### Pressure and the lattice parameter c of Hf3Ta2Te2Se8 (P3m1): locating a target value

Exercise: at which pressure does the lattice parameter c of Hf3Ta2Te2Se8 (P3m1) reach 30.9138 Å, within 0.0400 Å? We answer this with calculations using PBE+D3(BJ) in VASP. Calculations are available only at 0, 0.5, 1, 1.5 and 2 GPa.

At 1.5 GPa, the first calculation gives 30.5271 Å. The value so far is too low. We know that pressure usually shortens the lattice parameters. So the next setting is 0.5 GPa, on the side this points to. It gives 30.8899 Å. That is within the tolerance, and no further run is needed.